This section seeks the pressure for which ZnFeCoSi (F-43m) attains a mean nearest-neighbour distance of 2.508 Å, allowing a deviation of 0.002 Å. The mean nearest-neighbour distance is calculated with PBE using SIESTA. Runs were possible at 0, 3, 6 and 9 GPa only, and the discussion below is confined to these settings.

As a starting point, the calculation at 6 GPa gives 2.476 Å.

At 0 GPa, the calculation gives 2.509 Å. This setting was selected because the preceding value was too low and because pressure usually brings the atoms closer together.

The result agrees with the target of 2.508 Å to within the tolerance, so no further runs are required.

Between the runs, interpolation gives about 0.18 GPa as the setting at which the value would be exactly 2.508 Å.